**Biaxial strain in its plane as a control parameter for the band gap of ZrS2 (single layer)**

Calculations with r2SCAN in GPAW 26.7.0 are used to locate the biaxial strain in its plane at which ZrS2 (single layer) has a band gap of 1.747 eV, within 0.020 eV. Calculations are available only at -1.5, -0.75, 0, +0.75 and +1.5 %.

At 0 %, the starting point, the value is 1.579 eV.

The value falls short of the target, but one run alone does not reveal the direction to go. A second run at +0.75 % gives 1.662 eV.

A straight line through the last two runs reaches the target at about +1.52 %. The nearest available setting is +1.5 %, which gives 1.742 eV.

The value falls within the tolerance, which ends the search after three runs.